To find the share of Te replaced by S at which CdCu2SnTe4 (I-42m) has a mean nearest-neighbour distance of 2.4676 Å (within 0.0200 Å), calculations were run with PBEsol using the unnamed code. Calculations exist at 0, 12.5, 50, 75 and 100 %. Settings in between were not run.

At 12.5 %, the first calculation gives 2.5244 Å. The result lies above the target. To learn which way to go, a second run is made at 50 %, giving 2.4227 Å. No setting meets the tolerance. The target of 2.4676 Å lies between the results for 12.5 % and 50 %, which are neighbouring settings, but neither result is close enough. The closest is 50 %, with 2.4227 Å. A straight line between the two results reaches 2.4676 Å at about 33 %.